**Finding a target minimum direct gap within films that contain aluminium**

Which of 10 films that contain aluminium has a minimum direct gap of 0.768 eV, within 0.080 eV? The minimum direct gap is calculated for one candidate at a time with PBE in GPAW 26.7.0. For each candidate, the mean nearest-neighbour distance from earlier calculations is given in the table below.

\begin{tabular}{lrrr}
\hline
candidate & crystal structure & film & mean nearest-neighbour distance (Å) \\
\hline
Al6SbAs4P(010) & Cm & 18.4 Å & 2.46 \\
InAlN2(11-20) & P3m1 & 6.7 Å & 1.92 \\
Al2AsP(100) & P-4m2 & 9.9 Å & 2.40 \\
AlGa2Sb3(100) & I-4m2 & 6.6 Å & 2.68 \\
AlAgTeSe(010) & Cc & 4.4 Å & 2.51 \\
AlGa3InAs5(010) & Cm & 6.2 Å & 2.50 \\
AlIn2Sb3(100) & I-4m2 & 6.9 Å & 2.78 \\
Al4SbAsP2(010) & Cm & 8.1 Å & 2.41 \\
Al2O3(001) & C2/m & 5.5 Å & 1.77 \\
AlGa2SbAs2(100) & I-4m2 & 8.4 Å & 2.51 \\
\hline
\end{tabular}

In films that contain aluminium, as earlier results show, those with a larger mean nearest-neighbour distance mostly have a smaller minimum direct gap. The search is directed accordingly. We start with Al2AsP(100), which gives 1.167 eV. Since the result is too high, the next candidate should have a larger mean nearest-neighbour distance. We choose AlGa2SbAs2(100), with 2.51 Å, and obtain 0.818 eV. The search thus ends with this crystal, which meets the target within the tolerance.